Matching a target formation energy within crystals of three elements

A crystal is sought among 16 crystals of three elements whose formation energy lies within 0.090 eV/atom of -2.885 eV/atom. The candidates are calculated in turn with SevenNet-l3i5, run in SevenNet 0.13.0.

The table below gives the mean nearest-neighbour distance of every candidate, taken from earlier calculations.

<table>
<tr><th>candidate</th><th>structure</th><th>mean nearest-neighbour distance (Å)</th></tr>
<tr><td>NbMoN2</td><td>P-6</td><td>2.041</td></tr>
<tr><td>SrAg4As2</td><td>R-3m</td><td>2.801</td></tr>
<tr><td>Mg3Se2S</td><td>Imm2</td><td>2.512</td></tr>
<tr><td>Ho2ZnPd</td><td>P4/mmm</td><td>3.045</td></tr>
<tr><td>KCdF3</td><td>cubic perovskite</td><td>2.420</td></tr>
<tr><td>Al5As2P3</td><td>R3m</td><td>2.396</td></tr>
<tr><td>Sc2ZnO4</td><td>R3m</td><td>2.033</td></tr>
<tr><td>YScN2</td><td>C2/m</td><td>2.315</td></tr>
<tr><td>ScVZn2</td><td>P4/mmm</td><td>2.721</td></tr>
<tr><td>Cd2SeS</td><td>R-3m</td><td>2.797</td></tr>
<tr><td>CdTiO3</td><td>Pnma</td><td>2.043</td></tr>
<tr><td>In2CO</td><td>P3m1</td><td>2.194</td></tr>
<tr><td>CdAuSn2</td><td>P-6m2</td><td>2.882</td></tr>
<tr><td>SnPbTe2</td><td>P4/mmm</td><td>3.244</td></tr>
<tr><td>Cd3Te2Se</td><td>P6_3mc</td><td>2.781</td></tr>
<tr><td>TiAlAs2</td><td>P-4m2</td><td>2.500</td></tr>
</table>

For crystals of three elements, earlier results indicate that a larger mean nearest-neighbour distance mostly goes with a higher formation energy. The search uses this relation. The search begins with SrAg4As2, and the result is -0.334 eV/atom. The result is above the target. The next candidate should have a smaller mean nearest-neighbour distance, and Sc2ZnO4 (mean nearest-neighbour distance 2.033 Å) gives -2.851 eV/atom. Its result lies within the tolerance, so this is the crystal that was looked for.